## Dependence of the static permittivity of MgO (rock salt) on the biaxial strain in the (111) plane

For MgO (rock salt), the biaxial strain in the (111) plane is varied until the calculated static permittivity equals 9.7 within 0.1. All runs use LDA in Quantum ESPRESSO. Calculations are available only at the settings -1.5, 0, +1.5 and +3 %.

The search begins at −1.5 %, where the result is 9.1. The result of the first run, made at an end of the range, is too low. Only settings on one side are left, and +1.5 % comes next, giving 10.5. A linear estimate from the last two results places the target near −0.2 %. The closest setting that can be used is 0 %, and it yields 9.7. This meets the target of 9.7 within the tolerance, and the search concludes after three runs.